Finding the thickness of a film with (100) faces that gives WMoSi4 (C2/m) a target mean nearest-neighbour distance

The goal is a mean nearest-neighbour distance of 2.48 Å, within 0.01 Å, for WMoSi4 (C2/m), and the setting we vary is the thickness of a film with (100) faces. All runs use LDA in VASP 6.6.1. Runs are only possible at the following settings: 3.9, 7.8, 11.7 and 15.6 Å.

The search begins at 11.7 Å, where the value is 2.54 Å. The value is too high, and one run cannot show which direction helps, so we add a run at 15.6 Å, giving 2.55 Å.

Since the last step took us further from the target, the next run is at 3.9 Å, on the opposite side, and gives 2.48 Å. With that, the result sits within the tolerance of the target, and the search closes after three runs.